Searching crystals that contain silicon for a set band gap

Of 9 crystals that contain silicon, we looked for one with a band gap of 2.21 eV to within 0.05 eV, calculating the band gap with MS1 in VASP for one candidate at a time. The structures had been relaxed beforehand with HSE06. The known mean atomic mass of all candidates is given below.

| candidate | structure | mean atomic mass (u) |
|---|---|---|
| BeAg2SiS4 | P1 | 47.63 |
| BeAg2SiS4 | C2 | 47.63 |
| SiSn6O8 | F-43m | 57.89 |
| SiPb6O8 | F-43m | 93.29 |
| Cd2SiSnP4 | I-4 | 61.94 |
| SiGe6O8 | F-43m | 39.46 |
| CdCu2SiTe4 | Ama2 | 97.25 |
| BeAg2SiS4 | I-4 | 47.63 |
| SiGeN2O | Cc | 28.95 |

In earlier results for crystals that contain silicon, the band gap was mostly smaller when the mean atomic mass was higher. The candidates were chosen with this in mind.

First, SiGe6O8 was calculated and gave 2.79 eV. Too high: the next choice was BeAg2SiS4 (P1), whose mean atomic mass was higher at 47.63 u. The result was 2.24 eV. This crystal was the one sought, which ended the search.